Which of 12 crystals that contain lead has a net spin moment per atom of 0.112 μB, within 0.020 μB? The net spin moment per atom is calculated with PBEsol in SIESTA 5.4.2, one candidate at a time. Earlier calculations give the volume per atom for every candidate, as listed below.

```
candidate      structure  volume per atom (Å³)
ZnCoCu4Pb2Se8       Amm2                  23.6
SrFePbBi          I4/mmm                  27.4
MnPb           CsCl type                  21.2
SrFePb2S6          I-42m                  25.9
TaFePb2O6           Pmm2                  12.6
Mn2Pb2AsP           P4mm                  20.2
V6GaPb              Pm-3                  14.4
Na2CoPbO4           C2/m                  12.2
FePb2O3             Immm                  15.1
MoPbS4              Cmmm                  23.8
NbFePb2O6         P4/mmm                  12.6
CoAuPb4             I422                  23.3
```

For crystals that contain lead, previous results suggest a simple guide: where the volume per atom is larger, the net spin moment per atom is mostly smaller. The candidates are picked with this in mind.

The first candidate is CoAuPb4, with a net spin moment per atom of 0.232 μB.

That is too high, so the next candidate has a larger volume per atom: MoPbS4, with 23.8 Å³. It gives 0.053 μB.

That is too low, so the next candidate has a smaller volume per atom: ZnCoCu4Pb2Se8, with 23.6 Å³. It gives 0.120 μB.

This crystal is the one that was looked for, so the search ends here.